The target is a strain normal to the plane of 1.43 % for Sb2O5 (P2_1/c), within 0.10 %. The setting to vary is the biaxial strain in the (100) plane. Each run uses r2SCAN in the unnamed plane-wave code. The choice of setting is limited to -1.6, -0.8, +0.8 and +1.6 %.

The calculation at +0.8 % comes first. It gives -0.61 %. At this point the value is too low. The next setting follows from a known fact: a crystal that is stretched in a plane usually gets thinner across it. So we take -0.8 %. This gives 0.67 %. A straight line through the last two runs reaches the target at about -1.75 %. The nearest available setting is -1.6 %. It gives 1.37 %. That is close enough. The search took three runs.